At what thickness of a film with (110) faces does AlN (zinc blende) have a mean nearest-neighbour distance of 1.844 Å, within 0.002 Å? Calculations with r2SCAN in GPAW answer this. The data cover the settings 6.2, 7.7, 9.3 and 10.8 Å and no others.

Starting at 6.2 Å yields 1.821 Å. Too low a value at the very first setting, which lies at one end of the range, leaves settings on one side only. Of these, 7.7 Å is tried next and gives 1.840 Å. The last step went the right way but not far enough, so the next run goes further, to 9.3 Å. It gives 1.845 Å. With that, the result lies within the tolerance, and the search stops after three runs.